To find which of 12 crystals of space group Cmmm has a density of 6.5 g/cm³ within 0.4 g/cm³, calculations with PBEsol in Quantum ESPRESSO were carried out candidate by candidate. For all candidates, the mean atomic mass is known in advance, as listed below.

```
candidate	mean atomic mass (u)
Si3CO8	18.69
Y2MgNiCu	64.87
AgPt3	173.28
HfTa3	180.33
LaY3N4	57.71
MgIn3	92.19
FeNi2Pt	92.08
Fe2CoNi	57.33
Y2Sc5InN8	39.34
NbWS4	67.50
SrCaGa8	68.55
TlBiI4	153.49
```

The selection was guided by earlier results for crystals of space group Cmmm, in which a higher mean atomic mass is mostly accompanied by a higher density.

The calculation for NbWS4, taken first, gave 6.0 g/cm³. As the value fell short of the target, SrCaGa8, whose mean atomic mass is higher at 68.55 u, was calculated next and gave 5.7 g/cm³. The calculation for SrCaGa8 contradicted the rule of thumb by moving away from the target. Other factors besides the mean atomic mass are therefore involved, and the search was continued. A crystal with a higher mean atomic mass was needed after this low value, and MgIn3, at 92.19 u, was calculated, giving 6.4 g/cm³. Since the result corresponds to the target of 6.5 g/cm³, this crystal was taken as the one sought.